For Zr4CN3 (R-3m), which biaxial strain in the (0001) plane gives a density of 6.814 g/cm³ within 0.020 g/cm³? Calculations with PET-OMat-S in UPET decide. The admissible settings are -2.4, -1.2, 0, +1.2 and +2.4 %, and no others.

First run, at 0 %: 7.021 g/cm³.

The value is too high. Given that stretching a crystal usually lowers its density, the appropriate next setting is +1.2 %. The run with +1.2 % gives 6.919 g/cm³.

The last two runs, joined by a straight line, put the target near +2.4 %. Run at +2.4 %, the closest available: 6.817 g/cm³.

That meets the target: +2.4 %, with 6.817 g/cm³, after three runs.